## Searching crystals that contain silicon for a chosen maximum zone-centre phonon frequency without LO shift

Let's find which of 11 crystals that contain silicon reaches a maximum zone-centre phonon frequency without LO shift of 372.3 cm⁻¹, within 20.0 cm⁻¹. The maximum zone-centre phonon frequency without LO shift of each candidate comes from GFN1-xTB in tblite, one at a time.

We can start from what earlier calculations tell us, namely the bulk modulus of each candidate:

| candidate | bulk modulus (GPa) |
|---|---|
| SiSn (P-6m2) | 69 |
| Si5Sn3 (R3m) | 66 |
| Si3Ge3Sn2 (Pm) | 74 |
| Si3Ge2SnC2 (Cmm2) | 121 |
| Si5GeSn2 (R3m) | 70 |
| Si7Sn (Pm) | 81 |
| Si2Ge3Sn (C222) | 74 |
| ZrSi3Ge3C (P3m1) | 88 |
| HfSi4C5 (P3m1) | 171 |
| SiGe3Sn2 (P3m1) | 64 |
| Si5PbC6 (P3m1) | 184 |

Earlier results for crystals that contain silicon show that those with a higher bulk modulus mostly have a higher maximum zone-centre phonon frequency without LO shift. That gives us a way to choose the next candidate. For the first run we take Si3Ge2SnC2 and get 750.4 cm⁻¹. The value is above the target, so we move to SiGe3Sn2, with its lower bulk modulus of 64 GPa. It gives 362.2 cm⁻¹. Since the result is within the tolerance of the target value, this is the crystal we wanted.